### Matching a desired mean nearest-neighbour distance across crystals that contain strontium

We sought which of 13 crystals that contain strontium has a mean nearest-neighbour distance of 2.78 Å, within 0.03 Å, calculating the mean nearest-neighbour distance one candidate at a time with MACE-MPA-0 in MACE. Each candidate's mean atomic mass, known in advance, is listed below.

```
candidate	structure	mean atomic mass (u)
BaSrZrRuO6	Pmmm	51
Sr2ZrHfO6	P4/m	54
Sr2AlBiO6	P4/mmm	51
SrCu3O4	P4/mmm	43
SrCaHfTaO6	I-4	58
Sr3LaSi8	C222	52
SrZnTeSe	R3m	90
BaSrZr2S6	P-6m2	60
CsSrI3	Cm	120
SrCaTiPbO6	I-4	48
BaSrRu2O6	Imm2	52
Ba2Sr2Si5Sn3	Cm	79
Sr2Ga2HgO6	R-3m	56
```

For crystals that contain strontium, earlier results indicate that the mean nearest-neighbour distance is mostly larger where the mean atomic mass is higher. We use this to guide the choice. For the first candidate, Sr3LaSi8, the calculation gives 2.62 Å. Since the result falls short of the target, we moved to a higher mean atomic mass and calculated BaSrZr2S6 (60 u), obtaining 2.74 Å. With the result below the target, we turned to Ba2Sr2Si5Sn3, whose mean atomic mass of 79 u is higher, and found 2.79 Å. Since this lies within the tolerance, this crystal is the one that was looked for, and three runs were needed in all.